Looking for the biaxial strain in the (0001) plane that gives KNbO3 (R3m) the wanted band gap

This search looks for the biaxial strain in the (0001) plane that brings the band gap of KNbO3 (R3m) to 2.657 eV (tolerance 0.010 eV). Calculations use PBE in GPAW 26.7.0. The available settings are limited to -1, 0, +1 and +2 %, and the answer must be sought among these.

Run 1 at 0 % gives 2.594 eV. Below target. A second run at +2 % should show the direction. It gives 2.738 eV. Going by a linear estimate, about +0.9 %. The nearest setting is +1 %, giving 2.661 eV. That matches 2.657 eV within the tolerance. Search finished.